Calculations with PET-OMat-S in UPET are used to find which of 12 crystals of space group Pmm2 has a Debye temperature of 422.6 K, within 10.0 K. They are made for one candidate at a time.

For every candidate the mean atomic mass is already known, and the table below lists it.

```
candidate   mean atomic mass (u)
B3AsP2                     28.22
Ga3InSbAs3                 83.81
Cu3TeSe                    79.44
CdHgTeSe                  129.89
Mg2Hg2Te3S                108.08
NiPdSi2                    55.32
Nb3AlPtMo3                 98.58
ZnFeNiAg                   71.95
CoNi2Cu2Rh                 67.72
Al6As4PN                   42.21
Zn3Ag3Sn2                  94.65
Co2NiPd                    70.74
```

In earlier results for crystals of space group Pmm2, the crystals whose mean atomic mass is higher mostly have a Debye temperature that is lower. This trend guides the choice.

For Mg2Hg2Te3S, the first candidate, the calculation gives a Debye temperature of 165.5 K. The result lies below the target. We therefore turn to a crystal with a lower mean atomic mass, namely Co2NiPd (70.74 u), and obtain 405.3 K. A straight line through the last two results puts the target at a mean atomic mass of about 68.05 u. Of the remaining candidates, CoNi2Cu2Rh comes nearest, at 67.72 u, and it gives 402.5 K. Contrary to the rule of thumb, CoNi2Cu2Rh lies further from the target. Evidently the mean atomic mass is not the whole story, and we continue. Since the value is too low, the next candidate is NiPdSi2, with a lower mean atomic mass of 55.32 u. Its result is 389.9 K. With NiPdSi2 the value moved the wrong way. The mean atomic mass guides the search, but it does not decide everything, and we carry on. Since the value is too low, the next candidate is Al6As4PN, with a lower mean atomic mass of 42.21 u. Its result is 420.4 K. Since the result is within the tolerance, the search has found its crystal.